The density of states near the Fermi level of FeNi3 (Cu3Au type) depends on the share of Ni replaced by Pd. We look for the share of Ni replaced by Pd that gives 1.059 states/eV per atom, within 0.008 states/eV per atom. For this we run PBEsol calculations in VASP. The calculations can be done only at 0, 16.7, 66.7, 83.3 and 100 %.

A first run at 16.7 % gives 0.913 states/eV per atom. The value is too low. To find the direction, we try 66.7 %. This gives 0.984 states/eV per atom. The last step went the right way but not far enough. So we go further, to 83.3 %. It gives 1.014 states/eV per atom. The result moved toward the target and stopped short. The next setting is 100 %, further on. It yields 1.054 states/eV per atom. This value is close enough to the target. No further runs are needed.

All runs just described are gathered in the table below. Read it from top to bottom to follow the order of the work.

```
share replaced (%),DOS within 0.4 eV of the Fermi level (states/eV per atom)
16.7,0.913
66.7,0.984
83.3,1.014
100,1.054
```